# Searching crystals of space group Cmmm for a chosen mean nearest-neighbour distance

This search goes through 16 crystals of space group Cmmm to find one with a mean nearest-neighbour distance of 2.74 Å, within 0.03 Å. The mean nearest-neighbour distance is calculated with MACE-MPA-0 in MACE, one candidate at a time.

We already know the mean atomic mass of all candidates. It is listed below.

```
candidate     mean atomic mass (u)
MgSc2V2Cd                     54.8
TaCrO4                        49.5
TiAl8Ir3                      70.0
IrRuO4                        59.5
TaW7                         183.5
HfNbO4                        55.9
SnPb3Te4                     156.3
Fe2Ni9Pd                      62.2
TaVS4                         60.0
CeNi4Ge                       74.6
Ba2SrTi2SnO9                  48.0
TiNbPd14                     101.9
Mg3HgO4                       42.2
Hf3TiC4                       78.9
BaSrZr2O6                     50.3
SiSnSe4                       77.1
```

Among crystals of space group Cmmm, those with a higher mean atomic mass have mostly shown a larger mean nearest-neighbour distance in earlier results. That rule guides the choice here. Starting with CeNi4Ge, the calculation yields 2.50 Å. That falls short, so the next candidate is TiNbPd14, with a higher mean atomic mass of 101.9 u. Its result is 2.76 Å. Here we have found the crystal we wanted, after two runs.